## Search among crystals of four elements for a given band gap

The aim is to find which of 11 crystals of four elements has a band gap of 4.76 eV, within 0.20 eV. The band gap is calculated for one candidate at a time with HSE06@PBE in GPAW 26.7.0. All structures had previously been relaxed with r2SCAN. The mean atomic mass is already known for every candidate and is listed below.

```json
[
  {"candidate": "Bi3SbTe5Se (Cm)", "mean atomic mass (u)": 147},
  {"candidate": "Sr2ZrHfO6 (P4/mmm)", "mean atomic mass (u)": 54},
  {"candidate": "Ca2LiReO6 (Fm-3m)", "mean atomic mass (u)": 37},
  {"candidate": "ZrSi2GeO8 (Imm2)", "mean atomic mass (u)": 29},
  {"candidate": "Be3Cd3SeS5 (P3m1)", "mean atomic mass (u)": 50},
  {"candidate": "Cs2Pb2BrCl5 (I4/mmm)", "mean atomic mass (u)": 94},
  {"candidate": "Cs2KSbI6 (Fm-3m)", "mean atomic mass (u)": 119},
  {"candidate": "SrHfAl2O6 (I-42m)", "mean atomic mass (u)": 42},
  {"candidate": "Mg2Hg2Te3S (Pmm2)", "mean atomic mass (u)": 108},
  {"candidate": "ZrZnAl2N4 (Pm)", "mean atomic mass (u)": 33},
  {"candidate": "KLiNb2O6 (R3)", "mean atomic mass (u)": 33}
]
```

The candidates are crystals of four elements. For such crystals of four elements, earlier results link a higher mean atomic mass with a smaller band gap in most cases. The choice relies on this link. The first candidate is Be3Cd3SeS5, with a band gap of 2.60 eV. Below target. Next is ZrZnAl2N4, chosen for its lower mean atomic mass (33 u), with the result 3.73 eV. Since the value is below the target, a crystal with a lower mean atomic mass is chosen next. This is ZrSi2GeO8 (29 u), which gives 4.65 eV. This is within the tolerance. The search ends after three runs with this crystal.